# Search among crystals of space group R3m that contain chlorine for a target formation energy

This search covers 8 crystals of space group R3m that contain chlorine. The target is a formation energy of -1.2886 eV/atom, within 0.0400 eV/atom, calculated with SevenNet-l3i5 in SevenNet 0.13.0 for one candidate at a time. From earlier calculations, the candidates have the following values of volume per atom.

\begin{tabular}{lr}
\hline
candidate & volume per atom (Å³) \\
\hline
RbS3Cl & 32.192 \\
Cs2HfI3Cl3 & 42.742 \\
Cd2PCl & 29.647 \\
In2Pd3PCl & 19.355 \\
Cs2PtI3Cl3 & 39.622 \\
BaSrNCl & 25.950 \\
Cs2RhI3Cl3 & 38.662 \\
Cs2IrI3Cl3 & 38.966 \\
\hline
\end{tabular}

Previous calculations on crystals of space group R3m that contain chlorine show a tendency for the formation energy to be lower when the volume per atom is larger, and this informs the selection. The first candidate is RbS3Cl, whose formation energy comes out as -0.3474 eV/atom. Since the result is too high, Cs2HfI3Cl3 is chosen next for its larger volume per atom of 42.742 Å³. The result is -1.7315 eV/atom. By a linear estimate from the last two results, the target corresponds to a volume per atom of about 39.366 Å³. The nearest remaining candidate is Cs2PtI3Cl3, at 39.622 Å³. It gives -1.1081 eV/atom. The search ends here without a match. On the results so far and the rule guiding the search, the sought crystal should have a volume per atom between 39.622 Å³ and 42.742 Å³, but none of the untried candidates falls in that range. The nearest result was that of Cs2PtI3Cl3, at -1.1081 eV/atom.